### A crystal of the required density among crystals of three elements

The exercise asked which of 12 crystals of three elements had a density of 4.28 g/cm³, within 0.20 g/cm³. The density was calculated with MACE-MPA-0+D3(BJ) in MACE 0.3.16, one candidate at a time.

We already had the mean atomic mass for all candidates, as shown in the table.

| candidate | structure | mean atomic mass (u) |
|---|---|---|
| AlTlSb2 | P-4m2 | 119 |
| SiGeO4 | Imm2 | 27 |
| Bi4Te3Se3 | R3m | 146 |
| Tl3BiCl6 | Fm-3m | 103 |
| InCu3O2 | P2 | 56 |
| K3AuO | Pm-3m | 66 |
| WSeS | Imm2 | 98 |
| As2TeS2 | I4_1md | 68 |
| NaTaSe3 | R3c | 88 |
| Zn5CdS6 | P3m1 | 53 |
| ZrPtSi | Pnma | 105 |
| La2Te2S | R-3m | 113 |

The choice was guided by earlier results for crystals of three elements: among them, a higher mean atomic mass mostly came with a higher density.

The first candidate was NaTaSe3, whose density came out as 6.20 g/cm³. The last value exceeded the target, so InCu3O2, with its lower mean atomic mass of 56 u, was calculated next, giving 6.36 g/cm³. Against expectation, InCu3O2 took the result further from the target. This showed that more than mean atomic mass was involved, and the search continued. Being too high, the result led to the choice of SiGeO4, a crystal with a lower mean atomic mass of 27 u, which yielded 2.40 g/cm³. Drawing a straight line through the last two results, we estimated that the target lay at a mean atomic mass of about 41 u. The closest remaining candidate was Zn5CdS6 (53 u), which gave 4.29 g/cm³. This crystal fell within the tolerance, so the search was complete after four runs.